The aim is the pressure at which Hf3TiO8 (P2/m) has a density of 8.32 g/cm³, within 0.01 g/cm³. Runs with r2SCAN in VASP are used to find it. The available settings are limited to 0, 1.5, 3 and 6 GPa.

At 0 GPa, the first result is 8.27 g/cm³. It is known that pressure raises the density. The value so far being too low, 3 GPa was chosen next and gave 8.37 g/cm³. By a straight line through the two latest values, the target lies at about 1.5 GPa. At 1.5 GPa, the nearest setting, the result is 8.32 g/cm³. This meets the target of 8.32 g/cm³ within the tolerance, and the search stops after three runs.

The following table gives every run described above, in order of execution.

```
pressure (GPa)  density (g/cm³)
0                          8.27
3                          8.37
1.5                        8.32
```